Which pressure gives ZrWMo2Te6Se2 (Pm) the wanted lattice parameter c

To find the pressure at which the lattice parameter c of ZrWMo2Te6Se2 (Pm) is 13.5605 Å, within 0.0400 Å, I ran a series of calculations with rev-vdW-DF2 in VASP. Bear in mind that the calculations can be set up at 0, 2, 4 and 8 GPa and at no other settings.

The first setting was 0 GPa, with a result of 13.9427 Å.

Since the value was too high and pressure usually shortens the lattice parameters, the sensible next step was 2 GPa. It gave 13.5691 Å. Since this lies within the tolerance, the search was complete after two runs.